Finding the shear strain between [100] and [001] that gives Sr2TiRuO6 (P4/mmm) a set mean nearest-neighbour distance

The task was to find the shear strain between [100] and [001] that brought the mean nearest-neighbour distance of Sr2TiRuO6 (P4/mmm) to 2.1165 Å, within 0.0005 Å. Calculations were done with PBE in VASP. The search was limited to the settings for which runs were possible, namely 0, +1.5, +3 and +4.5 %.

The search began at 0 %, with a result of 2.1227 Å. With the first run at one end of the range and its value too high, the remaining settings all lay on one side. We ran +1.5 % next and obtained 2.1195 Å. Following a straight line through the previous two runs to about +2.9 %, we ran at the nearest setting, +3 %, and obtained 2.1162 Å. This was within the tolerance, and the search ended after three runs.

The runs described above are summarised below in chronological order.

| strain (%) | mean nearest-neighbour distance (Å) |
|---|---|
| 0 | 2.1227 |
| 1.5 | 2.1195 |
| 3 | 2.1162 |